This search looks for the biaxial strain in the (001) plane at which Zn2GaPN4 (I-4) has a mean nearest-neighbour distance of 1.816 Å, within 0.001 Å. Each run uses optPBE-vdW in VASP. Runs are available only at 0, +1, +2 and +3 %.

At 0 %, the first run gives 1.806 Å. So far the result is too low. Because stretching a crystal usually moves its atoms apart, the search moved to +2 %. That run gave 1.816 Å. This is within the tolerance of the target, so the search stops.